The task was to set the pressure so that Mo (bcc) had a density of 10.592 g/cm³, within 0.030 g/cm³. Calculations with PBEsol in the unnamed plane-wave code answered it. Runs were possible only at 0, 5, 10 and 15 GPa.

A first run at 15 GPa came out at 10.910 g/cm³. We had a value that was too high. The physics was clear: pressure raises the density. So 10 GPa came next. Its result was 10.748 g/cm³. From the last two runs, a straight line gave about 5.2 GPa. We took 5 GPa, the closest available. It gave 10.578 g/cm³. The result was close enough to the target of 10.592 g/cm³. The search ended after three runs.